This search covers 12 crystals that contain cadmium. The goal is a formation energy of -0.3628 eV/atom within 0.0500 eV/atom, and we calculate candidates one at a time using r2SCAN in the unnamed plane-wave code. The table below lists the mean atomic mass of each candidate, which is already known.

| candidate | structure | mean atomic mass (u) |
|---|---|---|
| TaCd2N3 | C2/m | 74.6 |
| CdCu2GeTe4 | I-42m | 102.8 |
| Mg4Cd5HgTe10 | C222 | 106.8 |
| Zn2CdSe2S | P3m1 | 72.2 |
| Zn5Cd2Ni5 | P-3m1 | 70.4 |
| Zn3CdHg2O6 | Cm | 67.1 |
| Sr2CdSe2F2 | P-4m2 | 69.1 |
| Be4CdSe2S3 | R3m | 40.3 |
| Cd2PbTe2Se | Cm | 127.7 |
| MgCd3HgSe5 | Cm | 95.7 |
| CdGeSe2 | P4/mmm | 85.7 |
| Zn3CdO4 | P-43m | 46.6 |

Among crystals that contain cadmium, a higher mean atomic mass has mostly gone with a higher formation energy in earlier results. We use that to guide the choice.

To start, we calculate Zn2CdSe2S and get -0.8420 eV/atom. That is too low, so a crystal with a higher mean atomic mass is next: CdGeSe2, whose mean atomic mass is 85.7 u. It gives -0.3950 eV/atom. That matches the target of -0.3628 eV/atom, and the search ends after two runs.